This search looks for a crystal with a band gap of 0.7 eV, within 0.1 eV, among 8 crystals of space group Cm that contain sulfur. Each candidate in turn gets an r2SCAN calculation in GPAW.

For each candidate, earlier calculations supply the formation energy, shown in the table that follows.

```
candidate,formation energy (eV/atom)
Sn4TeSe2S5,-0.4285
MgSnS3,-0.8528
Mg5PbSe4S2,-1.3273
Cu2SnS3,-0.3711
HfCu2HgSeS3,-0.7406
Ge2Sb2Te4S,-0.0483
Mg4TeSeS2,-1.4320
TiSn3Te3SeS4,-0.5330
```

The choice follows a trend in earlier results for crystals of space group Cm that contain sulfur: where the formation energy is higher, the band gap is mostly smaller.

1. The first candidate is Ge2Sb2Te4S, with a band gap of 0.2 eV.
2. The result lies below the target. We move to a lower formation energy and take Cu2SnS3 (-0.3711 eV/atom), which yields 0.0 eV.
3. With Cu2SnS3, the result moves the wrong way despite the rule of thumb. Other factors besides the formation energy matter, and the search goes on. To bring the result up toward the target, we choose a lower formation energy: HfCu2HgSeS3 with -0.7406 eV/atom, giving 0.8 eV.

This meets the target of 0.7 eV, and the search stops after three runs.